### Selecting among crystals that contain zirconium by their bulk moduli

Using UPET 0.3.1 at the PET-MAD-S 1.6 level, I search 13 crystals that contain zirconium for a bulk modulus of 124 GPa, with a tolerance of 6 GPa, calculating one candidate at a time.

I start from the formation energy values of the candidates, known from earlier calculations and collected in the following table.

| candidate | formation energy (eV/atom) |
|---|---|
| Zr2SbAs3S12 (Pm) | -0.59 |
| Zr3HfN4 (P-6m2) | -1.96 |
| ZrTi3Si4 (P2_1/m) | -0.82 |
| Zr4Si3Ge5 (Cm) | -0.63 |
| Zr3Sn3N8 (Imm2) | -0.83 |
| Zr2GaSb3 (P-4m2) | -0.66 |
| ZrAlPd (Imma) | -0.78 |
| Zr2Nb3N5 (R-3m) | -1.46 |
| ZrHfIn3Au3 (Fmm2) | -0.35 |
| Zr5Al2C3 (R-3m) | -0.84 |
| ZrHf5N6 (P2/m) | -1.92 |
| ZrHf5C2N4 (C2/m) | -1.71 |
| ZrHf5Al2N2 (Cm) | -1.05 |

Earlier results for crystals that contain zirconium show that those with a higher formation energy mostly have a lower bulk modulus. I use this trend to guide the choice of the next candidate.

A first calculation for ZrHf5C2N4 yields 213 GPa. The result exceeds the target. I therefore choose ZrHf5Al2N2, whose formation energy is higher at -1.05 eV/atom, and obtain 131 GPa. From a linear estimate based on the last two results, I expect the target near a formation energy of -0.99 eV/atom. The nearest remaining candidate is Zr5Al2C3, at -0.84 eV/atom, which yields 128 GPa. I therefore take this crystal as the one I was looking for, since its result meets the target within the tolerance. In total I made three runs.